Question: at which share of Cu replaced by Ag does the density of states near the Fermi level of ScHfCu2 (P4/mmm) reach 0.997 states/eV per atom, within 0.004 states/eV per atom? Calculations with PBEsol in the unnamed plane-wave code answer it. Runs are available only at 0, 25, 75 and 100 %.

The search starts at 75 %. The result is 1.047 states/eV per atom. Too high. A second run at 0 % shows which way to go. It gives 0.984 states/eV per atom.

By a straight line through the last two results, the target lies near 15 %. So the next run is at 25 %. It gives 1.004 states/eV per atom. Neither 0 % nor 25 % gives a result within the tolerance, though 0.997 states/eV per atom lies between the two. The best available is 25 %, which gives 1.004 states/eV per atom. Interpolating linearly gives about 16 % for the target.